Formation energy target across crystals that contain indium

This search looks for a crystal among 12 crystals that contain indium whose formation energy comes to −0.66 eV/atom, to within 0.04 eV/atom. Each is calculated in turn with PBEsol in VASP. Earlier calculations supply volume per atom for all candidates, listed below.

| candidate | structure | volume per atom (Å³) |
|---|---|---|
| GaInTeSe | Fmmm | 26.77 |
| TiInRh2 | Heusler | 15.28 |
| InBi | NiAs type | 29.96 |
| Sc2Ga2InN5 | Immm | 10.88 |
| InCuO3 | R3m | 11.31 |
| Li4In2SbAs | Pmma | 18.58 |
| In2BSbAs2 | I-4m2 | 24.52 |
| AlGaIn4P6 | P1 | 23.56 |
| In2Cd3Ag3 | Fmmm | 19.50 |
| Sc3AlInN5 | Cm | 10.94 |
| AlGaIn2Sb3As | Pmm2 | 30.13 |
| Al3InAs3P | Pm | 23.43 |

Earlier results for crystals that contain indium show that a larger volume per atom mostly comes with a higher formation energy. This guides the choice of candidate.

AlGaIn2Sb3As is run first and gives −0.10 eV/atom. This is too high, so a crystal with a smaller volume per atom comes next: AlGaIn4P6, whose volume per atom is 23.56 Å³. It gives −0.28 eV/atom. The result is above target, so Li4In2SbAs, with a smaller volume per atom of 18.58 Å³, is next. It gives −0.36 eV/atom. Result too high. Next candidate TiInRh2, volume per atom 15.28 Å³, smaller than before. Result −0.66 eV/atom. This crystal is the one the search was looking for.